Finding the share of Se replaced by Te at which Ga2Se3 (Cc) reaches a target mean nearest-neighbour distance

This section seeks the share of Se replaced by Te that brings the mean nearest-neighbour distance of Ga2Se3 (Cc) to 2.3946 Å, within 0.0100 Å. The calculations are done with PET-OMat-S+D3(BJ) in UPET. Within this work, runs are possible at 0, 33.3, 66.7, 83.3 and 100 % and at no other settings.

At 100 %, the first run yields 2.6148 Å. A value that is too high at an end of the range leaves just one direction to go. So the search moves to 66.7 %. This run gives 2.4901 Å. According to a linear estimate from the last two runs, the target lies near 41 %. The closest available setting, 33.3 %, gives 2.4472 Å. The direction was right but the step too small, so the run continues further at 0 %, which yields 2.4001 Å. Here the tolerance is met, and the search stops after four runs in total.

All of the runs described so far are summarised below, in the sequence in which they were performed.

| share replaced (%) | mean nearest-neighbour distance (Å) |
|---|---|
| 100 | 2.6148 |
| 66.7 | 2.4901 |
| 33.3 | 2.4472 |
| 0 | 2.4001 |